Identification of a crystal with a target density among crystals of space group P2_1/c

Calculations with PET-OMat-S+D3(BJ) in UPET 0.3.1 are used to search 8 crystals of space group P2_1/c for one with a density of 4.060 g/cm³, within 0.200 g/cm³. Only one candidate is calculated at a time.

The search is guided by the mean atomic mass, which is known for each candidate and given in the table below.

```
candidate,mean atomic mass (u)
TiO2,27
IrP2,85
InH3O3,24
IrBi2,203
CuTe2Cl,89
LaCuS2,67
AlH3O3,11
GaH3O3,17
```

The selection is guided by earlier results for crystals of space group P2_1/c, in which a higher mean atomic mass mostly accompanies a higher density.

For IrBi2, taken first, the density comes out as 13.624 g/cm³.

This is too high, so a crystal with a lower mean atomic mass is taken next: TiO2, whose mean atomic mass is 27 u. It gives 4.550 g/cm³.

A straight line through the last two results puts the target at a mean atomic mass of about 17 u. Of the remaining candidates, GaH3O3 comes nearest (17 u), and it gives 3.644 g/cm³.

Since the result falls short of the target, the next candidate should have a higher mean atomic mass. InH3O3 is chosen (24 u), and 4.131 g/cm³ is obtained.

The crystal sought has thus been found, after four runs.